We want to find the biaxial strain in the (0001) plane at which ScInN2 (R-3m) has a minimum optical phonon frequency of 128.30 cm⁻¹, give or take 0.80 cm⁻¹. To do so, we run calculations with PBE in Quantum ESPRESSO. Only the following settings can be computed: -2, -1, 0, +1 and +2 %.

The search opens at 0 %, with a result of 121.87 cm⁻¹. Since the result lies below the target and one run says nothing about the trend, a second run follows at -1 %. The result is 125.50 cm⁻¹. The last two points, joined by a straight line, suggest about -1.8 %. So the next run is at -2 %, the nearest setting, with a result of 128.73 cm⁻¹. With 128.73 cm⁻¹ at -2 %, the 128.30 cm⁻¹ target is met after three runs.